The question now is which of 10 crystals of the WC type has a minimum optical phonon frequency of 217.2 cm⁻¹, to within 20.0 cm⁻¹. I calculate the minimum optical phonon frequency with r2SCAN in the unnamed plane-wave code, one candidate at a time. I already know the mean atomic mass of all candidates. Here it is:

```json
[
  {"candidate": "NbN", "mean atomic mass (u)": 53},
  {"candidate": "AlCu", "mean atomic mass (u)": 45},
  {"candidate": "LiPd", "mean atomic mass (u)": 57},
  {"candidate": "AlN", "mean atomic mass (u)": 20},
  {"candidate": "VN", "mean atomic mass (u)": 32},
  {"candidate": "TaN", "mean atomic mass (u)": 97},
  {"candidate": "AlRh", "mean atomic mass (u)": 65},
  {"candidate": "RuW", "mean atomic mass (u)": 142},
  {"candidate": "LiPt", "mean atomic mass (u)": 101},
  {"candidate": "ZnPt", "mean atomic mass (u)": 130}
]
```

For crystals of the WC type, I know from earlier results that the minimum optical phonon frequency mostly falls as the mean atomic mass rises. Where I need a lower minimum optical phonon frequency, I pick a candidate whose mean atomic mass is higher. To begin, I calculate VN and obtain a minimum optical phonon frequency of 556.9 cm⁻¹. Too high, then. I move to LiPt, whose mean atomic mass is higher at 101 u, and get 205.9 cm⁻¹. That is within the tolerance, so this is the crystal I was looking for.